The volume per atom of MoN (NiAs type) should come to 9.913 Å³, within 0.009 Å³. The strain along [0001] under uniaxial stress that achieves this is sought with PBE in Quantum ESPRESSO 7.5. Runs are possible only at -4.5, -3, -1.5 and 0 %.

Starting at 0 % yields 10.040 Å³. Because stretching a crystal usually gives it more volume, a value that is too high calls for a move toward -3 %. There the result is 9.919 Å³. This lies within the tolerance. Done in two runs.